Screening of crystals that contain magnesium for a specified basal-plane product of resistivity and mean free path

To find which of 12 crystals that contain magnesium reaches a basal-plane product of resistivity and mean free path of 32.162 ×10⁻¹⁶ Ω m² to within 0.900 ×10⁻¹⁶ Ω m², candidates were calculated in turn using PBEsol as implemented in the unnamed code. The table below lists the candidates together with their volume per atom, taken from earlier calculations.

| candidate | volume per atom (Å³) |
|---|---|
| NaMgGe (P4/nmm) | 23.3 |
| Mg2Ni3P (R-3m) | 12.5 |
| Y3Mg2Sn (P-3m1) | 25.8 |
| MgZr3 (I4/mmm) | 21.6 |
| SrMgSi (P-6m2) | 26.9 |
| Mg2Ni3N (R-3m) | 11.4 |
| MgZn2Cu (P4/mmm) | 14.6 |
| MgTaPt2 (P4/mmm) | 15.7 |
| BaMgIn3 (I-4m2) | 28.5 |
| LiMg2P2 (I4/mmm) | 19.3 |
| MgGa3Pt (I4mm) | 17.5 |
| Mg2Ge (I4/mcm) | 20.5 |

For crystals that contain magnesium, earlier calculations indicate that the basal-plane product of resistivity and mean free path is mostly larger where the volume per atom is larger. The search made use of this. Starting with MgZn2Cu, the calculation gives a basal-plane product of resistivity and mean free path of 9.612 ×10⁻¹⁶ Ω m². Too low a value calls for a larger volume per atom, so Y3Mg2Sn, with 25.8 Å³, follows and gives 31.590 ×10⁻¹⁶ Ω m². Its result meets the target of 32.162 ×10⁻¹⁶ Ω m² within the tolerance, which identifies it as the crystal sought.